We sought the thickness of a film with (11-20) faces at which Zn2Cd2TeS3 (P3m1) had a band gap of 1.2 eV, within 0.1 eV, and answered the question with PBEsol in VASP. No settings other than 4, 6.1, 8.1 and 10.1 Å could be used for the runs.

A first run was made at 4 Å. It gave 2.6 eV.

The first run used the extreme setting at one end of the available range, and its value was already too high. Only settings on one side of it could therefore bring the value down, and the next run used 8.1 Å, which gave 1.5 eV.

The last step had gone the right way but not far enough, so the next run went further, to 10.1 Å, and gave 1.2 eV.

This result met the target of 1.2 eV within the tolerance, which ended the search after three runs.